**A search by minimum direct gap among crystals that contain germanium**

We search 12 crystals that contain germanium for a minimum direct gap of 2.14 eV, within 0.10 eV. The calculations use WC in FLEUR MaX-R8.1. One candidate is done at a time. The crystal structures were relaxed beforehand with a different method, PBE.

For each candidate the mean atomic mass is available in advance:

```
candidate,structure,mean atomic mass (u)
GeSn3O8,Cmmm,46
SiGe,wurtzite,50
Ge3SnO8,Cmmm,39
Si2GeSnO8,P2/m,31
TiGeO3,cubic perovskite,34
RbGeIBr2,P4/mmm,89
SiGe,Cm,50
ZrGeO4,Cmmm,38
GePb2SeS2,P3m1,105
Si3GeO8,Cmmm,24
SiGeSn2O8,Immm,39
Si3GeO8,P2/m,24
```

The choice rests on earlier results for crystals that contain germanium. In these, the minimum direct gap mostly falls as the mean atomic mass rises. For SiGe (Cm), the first candidate, the calculation gives 0.93 eV. Since the result is too low, the next candidate has a lower mean atomic mass. This is Si3GeO8 (P2/m), with 24 u. Its result: 3.47 eV. The last two results define a straight line. It meets the target near a mean atomic mass of 38 u. Closest left: ZrGeO4, at 38 u, giving 1.22 eV. A straight line through the last two results puts the target at a mean atomic mass of about 32 u. Of the candidates left, Si2GeSnO8 comes nearest, at 31 u. It gives 2.07 eV. The result is within the tolerance. The search ends with this crystal.